Goal for La2TeO2 (I4/mmm): find the share of O replaced by S that gives a volume per atom of 23.331 Å³, to within 0.400 Å³. Runs are done in VASP 6.6.1 at the PBEsol level. The available settings are 0, 25, 50, 75 and 100 %, and no others can be run.

Beginning with 50 %, the value comes out at 25.574 Å³.

The value is above the target. To learn the direction, 0 % is tried next and gives 21.582 Å³.

On a linear estimate the target lies at about 22 %. The closest setting that can be run is 25 %: 23.506 Å³.

This meets the target of 23.331 Å³. Search ends.